Calculations with r2SCAN, performed in VASP 6.6.1, are used to find the strain along [001] under uniaxial stress at which Y2SiGeO7 (Cm) has a volume per atom of 13.706 Å³, allowing a deviation of 0.010 Å³. Calculations are available only at the settings -1.5, 0, +1.5 and +3 %.

The search begins at -1.5 %, where the result is 13.517 Å³. It is established that stretching a crystal usually gives it more volume. Since the value so far is too low, the search moved to 0 %, where the calculation gave 13.579 Å³. The last two results, joined by a straight line, point to about +3.1 %. Since the nearest available setting is +3 %, the next run is made there. It gives 13.707 Å³. This is close enough to the target of 13.706 Å³, and the search stops.

Each run mentioned above appears in the table below, listed in the order of its calculation.

\begin{tabular}{lr}
\hline
strain (\%) & volume per atom (Å³) \\
\hline
-1.5 & 13.517 \\
0 & 13.579 \\
3 & 13.707 \\
\hline
\end{tabular}